Question: at which biaxial strain in the (001) plane does the strain normal to the plane of TaWC2 (P4/mmm) reach -0.446 %, within 0.050 %? Calculations with PBEsol in GPAW 26.7.0 are used to answer it. The settings at which a run can be performed are -1.5, -0.75, +0.75 and +1.5 %, and no intermediate values are available.

The first run, at -0.75 %, gives 0.219 %. So far the result is too high. It is known that a crystal that is stretched in a plane usually gets thinner across it. The next setting is therefore +0.75 %, and it yields -0.230 %. By a linear estimate through the last two points, the target lies at about +1.47 %. The next run uses +1.5 % and yields -0.481 %. This meets the target of -0.446 % within the tolerance, and the search is complete after three runs.

Below, the complete sequence of runs is given as a table, from first to last.

```
strain (%),normal strain (%)
-0.75,0.219
0.75,-0.230
1.5,-0.481
```